On the pressure required for a prescribed lattice parameter a of Ta3VS10 (Pmm2)

The aim is to identify the pressure for which Ta3VS10 (Pmm2) exhibits a lattice parameter a of 4.559 Å within 0.003 Å. The calculations employ optB88-vdW as implemented in CP2K 2026.2. Runs could be performed exclusively at 0, 1, 2, 3 and 4 GPa, and no intermediate settings were considered.

The first run, at 1 GPa, gives 4.589 Å. The current value is too high. As pressure usually shortens the lattice parameters, the appropriate next setting is 3 GPa, for which the calculation returned 4.560 Å. This value lies within the tolerance, and the search therefore ends after two runs.